At which biaxial strain in the (11-20) plane does FeNiGe (P6_3/mmc) have a maximum atomic spin moment of 2.246 μB, within 0.005 μB? We answer this question with LDA (VWN) calculations in FLEUR. Before these calculations, we relax the crystal structures with PBE. Only the settings 0, +0.8, +1.6 and +2.4 % are open to us for calculations.

The first run, at +1.6 %, gives 2.212 μB. Because the result is too low and one run gives no direction, we add a run at +0.8 %, which yields 2.174 μB. The last two runs suggest, by a straight line, that the target lies at about +2.32 %. We therefore run at +2.4 %, the closest available choice, and get 2.249 μB. The result falls within the tolerance, so no further run is needed.

To keep track of the steps, the table below sets out every run in the order in which it happens.

| strain (%) | max. spin moment of an atom (μB) |
|---|---|
| 1.6 | 2.212 |
| 0.8 | 2.174 |
| 2.4 | 2.249 |